Using GPAW 26.7.0 with TASK, runs for GeO2 (rutile) at different values of strain along [110] under uniaxial stress are made until the minimum direct gap comes within 0.008 eV of 2.580 eV. For the structures, a prior PBE relaxation was used. Of all possible settings, only -0.75, 0, +0.75 and +1.5 % can be used in a run.

At 0 %, the first calculation returns 2.556 eV.

Below target so far. To find out which way to go, the next run is at +0.75 % and gives 2.519 eV.

Fitting a straight line to the last pair of runs points to about -0.49 %. At -0.75 %, the nearest setting on offer, the result is 2.594 eV.

Neither -0.75 % nor 0 % comes within tolerance of the target, although the two neighbours bracket 2.580 eV. Of the two, -0.75 % is closer, at 2.594 eV. By linear interpolation the target would sit at about -0.47 %.